**Lattice parameter a of AlCo (CsCl type) as a function of pressure**

At which pressure does the lattice parameter a of AlCo (CsCl type) come to 2.7881 Å? The answer is found by calculations with r2SCAN in the unnamed plane-wave code. A deviation of up to 0.0040 Å is accepted. Calculations are restricted to the settings 0, 5, 10 and 15 GPa.

The starting setting is 10 GPa. The calculated value there is 2.7804 Å. The current value is too low. It is known that pressure usually shortens the lattice parameters. The search therefore moves to 0 GPa, which gives 2.8232 Å. The results at 0 GPa and 10 GPa bracket the target. The next run therefore uses 5 GPa, which lies between them. It gives 2.8007 Å. For 5 GPa and 10 GPa, the two results lie on opposite sides of 2.7881 Å. These settings are neighbours, so no setting in between can be tried. Neither result is within the tolerance. The closer one is 2.7804 Å, from 10 GPa. Linear interpolation gives an estimate of about 8.1 GPa.

All runs from this workflow are collected in the following table. They appear in the order of execution.

```
pressure (GPa)   a (Å)
10              2.7804
0               2.8232
5               2.8007
```